## RbCl (rock salt): in-plane stress against biaxial strain in the (001) plane

The task is to find the biaxial strain in the (001) plane for which the in-plane stress of RbCl (rock salt) equals −1.616 GPa, allowing 0.100 GPa. Runs are done with PET-MAD-S 1.6 in UPET. We are restricted to -3, -1.5, +1.5 and +3 %. Any other setting cannot be run.

Began at −1.5 % and got −0.727 GPa. −3 % next, because the value is too high and more stretching needs more tensile stress. Result: −1.637 GPa. Inside the tolerance, so search finished. Total: two runs. Interpolated between runs: −1.616 GPa exactly at roughly −2.97 %.